The goal is to find the pressure at which the bulk modulus for V (bcc) comes to 241.8 GPa, within 2.0 GPa. I ran PBEsol calculations in VASP at several settings. Runs are limited to 0, 3, 6 and 12 GPa, and no other settings are available.

At 6 GPa, the first calculation comes out at 220.1 GPa. That's too low, and from one run there's no telling which way to go, so the second run is at 0 GPa. It gives 198.1 GPa. A straight line through the last two runs hits the target at about 11.9 GPa. The nearest setting available is 12 GPa, which gives 241.3 GPa. This one is inside the tolerance, which ends the search.